Which of 11 crystals that contain potassium has a minimum direct gap of 3.0 eV within 0.2 eV? To answer this, the minimum direct gap was calculated candidate by candidate using r2SCAN in VASP 6.6.1. Known values of the mean atomic mass for the candidates are as follows.

```json
[
  {"candidate": "KZr2AlO6", "structure": "Amm2", "mean atomic mass (u)": 34.5},
  {"candidate": "K2ZnF4", "structure": "I4/mmm", "mean atomic mass (u)": 31.4},
  {"candidate": "K3SbCl6", "structure": "Fm-3m", "mean atomic mass (u)": 45.2},
  {"candidate": "K3ScCl6", "structure": "Fm-3m", "mean atomic mass (u)": 37.5},
  {"candidate": "K2MgF4", "structure": "I4/mmm", "mean atomic mass (u)": 25.5},
  {"candidate": "KAlMo2O8", "structure": "P-3m1", "mean atomic mass (u)": 32.2},
  {"candidate": "K3SeF", "structure": "Pm-3m", "mean atomic mass (u)": 43.1},
  {"candidate": "KYSn2O6", "structure": "P4/mmm", "mean atomic mass (u)": 46.1},
  {"candidate": "KMgBiH6", "structure": "P3m1", "mean atomic mass (u)": 30.9},
  {"candidate": "KBe2BO3F2", "structure": "R32", "mean atomic mass (u)": 17.1},
  {"candidate": "K3Na3Bi2", "structure": "P-6m2", "mean atomic mass (u)": 75.5}
]
```

Within crystals that contain potassium, earlier results link a higher mean atomic mass to a smaller minimum direct gap in most cases. The candidates were chosen on this basis.

First, KMgBiH6 was calculated. The result is 3.3 eV.

This is above the target, so a crystal with a higher mean atomic mass was chosen next: KZr2AlO6, whose mean atomic mass is 34.5 u. It gives 3.9 eV.

Contrary to the expected trend, the result for KZr2AlO6 is further from the target. The mean atomic mass is therefore not all that counts. Further candidates were calculated. To lower the result, a candidate with a higher mean atomic mass was selected: K3SeF, with 43.1 u. It gives 2.9 eV.

The result matches the target of 3.0 eV within the tolerance, so this is the crystal sought.